**Finding a target in-plane Young's modulus among single layers**

We search 13 single layers for an in-plane Young's modulus of 14.89 N/m, within 3.00 N/m. Each candidate is calculated in turn with PBEsol in VASP.

Earlier calculations provide the mean nearest-neighbour distance for each candidate, as listed in the table.

| candidate | mean nearest-neighbour distance (Å) |
|---|---|
| CaAl2S4 | 2.292 |
| W2MoTe6 | 2.708 |
| AlB3P4 | 1.914 |
| Na2O | 2.291 |
| HfSn2Se6 | 2.684 |
| PdS2 | 2.164 |
| CdCl2 | 2.630 |
| PdSe2 | 2.405 |
| YTeI | 3.019 |
| ZnGeBr6 | 2.504 |
| ScCl3 | 2.477 |
| Rb2O | 2.728 |
| KBiCl4 | 2.759 |

For single layers, a larger mean nearest-neighbour distance mostly goes with a lower in-plane Young's modulus. The search uses this trend to pick candidates.

We start with PdS2. The calculated in-plane Young's modulus is 64.73 N/m.

The value exceeds the target. A larger mean nearest-neighbour distance is called for. CdCl2 has 2.630 Å and gives 26.80 N/m.

From the last two results, a linear estimate gives a mean nearest-neighbour distance of about 2.776 Å. Among the remaining crystals, KBiCl4 is nearest, at 2.759 Å. The calculation gives 14.24 N/m.

The crystal matches the target within the tolerance. The search ends.